Finding the strain along [0001] under uniaxial stress that gives ZrSn3S8 (R-3m) a chosen volume per atom

The task is to find the strain along [0001] under uniaxial stress at which the volume per atom of ZrSn3S8 (R-3m) reaches 25.160 Å³, within 0.020 Å³. We answer this with RPBE calculations in SIESTA. In this workflow the setting can take the values -3, -2, -1 and 0 % and nothing in between.

A first run at 0 % yields 25.463 Å³.

So far the result is too high, and stretching a crystal usually gives it more volume. The search therefore moves to -2 %, on the side that corrects this, and obtains 25.164 Å³. That is close enough to 25.160 Å³ to fall within the tolerance, and the search stops after two runs.